Among 12 crystals of two elements, one is sought whose band gap is 1.1 eV, within 0.2 eV. Each candidate is calculated in turn, using r2SCANh in VASP 6.6.1.

The table below lists the volume per atom of each candidate. These values come from earlier calculations.

| candidate | structure | volume per atom (Å³) |
|---|---|---|
| KBr | rock salt | 35.9 |
| CdTe | zinc blende | 35.3 |
| ZnSe | zinc blende | 22.7 |
| SrO | rock salt | 17.2 |
| SrCl2 | fluorite | 28.5 |
| RbCl | rock salt | 36.1 |
| PtSe2 | CdI2 type | 22.0 |
| RbBr | rock salt | 41.5 |
| KBr | CsCl type | 31.4 |
| KCl | zinc blende | 43.1 |
| MnO | rock salt | 11.0 |
| SrO | P6_3/mmc | 20.3 |

Earlier work on crystals of two elements gives a rule. A larger volume per atom mostly means a larger band gap. The search follows this rule.

The search starts with ZnSe. It gives 2.5 eV. This is too high. So the next candidate should have a smaller volume per atom. It is SrO (rock salt), with a volume per atom of 17.2 Å³. It gives 4.6 eV. The result for SrO (rock salt) goes the wrong way. The volume per atom is therefore not the only factor. The search continues. As the value exceeds the target, the next candidate should have a smaller volume per atom. This is MnO, at 11.0 Å³, which gives 1.1 eV. That matches the target. No further crystal needs to be checked.